The aim is to find the pressure at which the lattice parameter a of GeSn2C (P-4m2) reaches 3.813 Å, within 0.004 Å. This is determined from LDA calculations in CP2K. Results can be obtained for 0, 1.5, 3 and 6 GPa, and for no setting in between or beyond.

The initial run is at 0 GPa. It gives 3.854 Å. So far the result is too high. It is known that pressure usually shortens the lattice parameters. This points to 1.5 GPa as the next setting, and it gives 3.832 Å. A linear estimate based on the last two runs gives roughly 2.8 GPa. The next run uses 3 GPa, nearest to that, and yields 3.812 Å. This is within the tolerance, and the search ends here.